The maximum gap near the Fermi level of point defects in crystals that contain bromine and a search for a set value

Among 11 point defects in crystals that contain bromine, we look for one with a maximum gap near the Fermi level of 2.527 eV, to within 0.100 eV. Candidates are calculated one after another with PBEsol in Quantum ESPRESSO.

Previous calculations supply the distance to the site's neighbours for all candidates. They are collected in the following table.

```
candidate    crystal structure                             defect  mean distance to neighbours (Å)
SrBrF                   P4/nmm         Te-doped, cell of 24 atoms                           3.4579
Cs2Mg2I3Br3                 Pm                           16.7% Te                           2.8723
BaSrBrN                    R3m          O-doped, cell of 28 atoms                           2.7019
NbSe2Br2                     –  Ti-doped, sheet, cell of 30 atoms                           2.7002
CaBr2                     Pnnm          I-doped, cell of 24 atoms                           3.0577
KBr                  CsCl type         Cl-doped, cell of 32 atoms                           3.3435
RbBr                 rock salt          S-doped, cell of 32 atoms                           3.3911
K6BrCl5                   C2/m                              20% S                           3.1938
BaBrF                   P4/nmm         Cl-doped, cell of 24 atoms                           3.3506
LiH2BrO                   Cmcm                             25% Te                           2.4420
Mg2VBr6                  P-31m         Zn-doped, cell of 27 atoms                           2.6156
```

The choice of candidate rests on a trend from earlier results for point defects in crystals that contain bromine. Those with a larger distance to the site's neighbours mostly show a larger maximum gap near the Fermi level.

1. We start with Cl-doped BaBrF and obtain 4.750 eV.
2. Above the target: the next choice is Cs2Mg2I3Br3 with 16.7% Te, with a smaller distance to the site's neighbours of 2.8723 Å, giving 2.543 eV.

This is the crystal sought. It was found after two runs.